At which pressure does the change in volume per atom of Sn2Pb2Se3S (I4/mmm) reach -0.9 %, within 0.1 %? Answered by r2SCAN calculations in the unnamed plane-wave code. Choice of setting is restricted to 0.5, 1, 1.5 and 2 GPa.

Beginning at 2 GPa: -3.4 %. Value too low at the extreme setting of the first run. That leaves settings on one side only. Next: 1 GPa, giving -1.8 %. The last two points, joined by a straight line, give about 0.44 GPa. Closest available is 0.5 GPa, giving -0.9 %. The target of -0.9 % is met within tolerance, so the search stops here.

Each run made so far appears below, in the order it was made.

| pressure (GPa) | change in volume (%) |
|---|---|
| 2 | -3.4 |
| 1 | -1.8 |
| 0.5 | -0.9 |